**Which of the films that contain oxygen has the wanted electron affinity?**

Question: which of these 15 films that contain oxygen reaches an electron affinity of 2.712 eV, within 0.100 eV? We answer it with HSE06+D3(BJ) in VASP, one candidate per run. The crystal structures were relaxed beforehand with another method, PBEsol.

Earlier calculations provide one more number per candidate, the band gap. See the table.

```
candidate	crystal structure	film	band gap (eV)
MgO(11-20)	wurtzite	5.0 Å	4.23
Ga2O3(100)	–	12 Å, Ga at the surface	4.05
MgZn2O3(10-10)	–	10 Å, Zn at the surface	1.06
Zn5S3O2(110)	–	10 Å, O at the surface	2.50
In2O3(0001)	P3_121	9.8 Å	1.78
SrCaO2(11-20)	P-6m2	6.8 Å	1.81
MgSnO2(010)	P2_1/m	3.5 Å	2.77
Ag8SO3(111)	–	11 Å, S at the surface	1.75
Ga3InO6(100)	–	12 Å, In at the surface	3.75
Bi2SO2(101)	I4/mmm	10.9 Å	2.45
Gd2O3(0001)	P-3m1	17.5 Å	5.28
Bi2SeO2(101)	I4/mmm	7.4 Å	2.52
SiO2(0001)	P3_121	12.7 Å	5.55
Sn3Se2O4(001)	–	8 Å, Se at the surface	1.38
Ag2O(111)	–	11 Å, O at the surface	1.50
```

We use a trend from earlier results. In films that contain oxygen, a larger band gap usually comes with a smaller electron affinity.

Candidate 1 is Ag2O(111). We get an electron affinity of 4.236 eV. The result is too high, so we go to a larger band gap. The next candidate is MgSnO2(010) (band gap 2.77 eV). We get 2.582 eV. From the last two points, a straight line suggests a band gap near 2.67 eV. We take Bi2SeO2(101), which has 2.52 eV. The result is 2.720 eV. This value is close enough to 2.712 eV. We have found our crystal.